The question was which of 13 crystals of space group I4/mcm had a volume per atom of 24.1 Å³, within 0.3 Å³. The volume per atom was calculated for one candidate at a time with PBE in VASP.

Each candidate's mean atomic mass had been known before the search and is given here.

| candidate | mean atomic mass (u) |
|---|---|
| Nb9Mn2Ni2Ge | 81 |
| Ta5Si3 | 124 |
| LaCo8Si5 | 54 |
| LaCo9P4 | 57 |
| VMo4Si3 | 65 |
| Er5InNi2 | 134 |
| DyCo5Ni4Ge4 | 70 |
| FeGe2 | 67 |
| ScGaO3 | 33 |
| LuInO3 | 68 |
| KAgF3 | 41 |
| CaOsS3 | 65 |
| Hf5FeSb2 | 149 |

The choice of candidates followed earlier results for crystals of space group I4/mcm, in which a higher mean atomic mass mostly came with a larger volume per atom.

1. Nb9Mn2Ni2Ge was calculated first. Its volume per atom was 16.1 Å³.
2. The value lay below the target, so Er5InNi2, with a higher mean atomic mass (134 u), followed. It gave 24.0 Å³.

This was the crystal sought, and the search ended after two runs.